Finding the pressure that gives GeSe (rock salt) the wanted mean nearest-neighbour distance

We want the pressure at which GeSe (rock salt) has a mean nearest-neighbour distance of 2.7394 Å, within 0.0040 Å. The calculations for this are done with PBEsol in SIESTA. The available settings are 0, 1.5, 3, 4.5 and 6 GPa, and runs can only be done at these values.

For a start, we try 0 GPa, which gives 2.8156 Å. Our result is too high, so we need to move the setting. We know that pressure usually brings the atoms closer together. That points us to 3 GPa, which gives 2.7768 Å. Following a straight line through the last two runs, the target should be at about 5.9 GPa. So we try 6 GPa, the nearest available setting, and get 2.7420 Å. Good, that lies within the tolerance of the target value. The search ends here.

To sum up, this table shows each run we made, in the same order as in the text.

| pressure (GPa) | mean nearest-neighbour distance (Å) |
|---|---|
| 0 | 2.8156 |
| 3 | 2.7768 |
| 6 | 2.7420 |